The aim is to find, among 10 crystals that contain yttrium, one with an elastic constant C12 of 120.7 GPa, give or take 4.0 GPa. Candidates are calculated one by one with MACE-MPA-0 in MACE 0.3.16.

Each candidate's formation energy is available from earlier work, summarised here:

| candidate | structure | formation energy (eV/atom) |
|---|---|---|
| Y2Sc2AlN5 | R3m | -1.61 |
| La3YCl4O4 | I4mm | -3.29 |
| SmYAu2Bi4 | P4mm | -0.55 |
| LiYSeO | P3m1 | -2.21 |
| Y2O3 | Ia-3 | -3.71 |
| Y3InO | Pm-3m | -1.50 |
| YSc2InN4 | R-3m | -1.30 |
| Lu2YSc3O9 | P3m1 | -3.63 |
| LuYO3 | R3c | -3.75 |
| LuYSc2O6 | R3 | -3.69 |

In earlier results for crystals that contain yttrium, a lower elastic constant C12 mostly came with a higher formation energy, so the formation energy serves as a guide.

1. We start with YSc2InN4. Its elastic constant C12 comes out at 111.2 GPa.
2. Too low, so the next pick has a lower formation energy. That is Y2Sc2AlN5, at -1.61 eV/atom, and it comes out at 118.6 GPa.

This is the crystal we were looking for, found after two runs.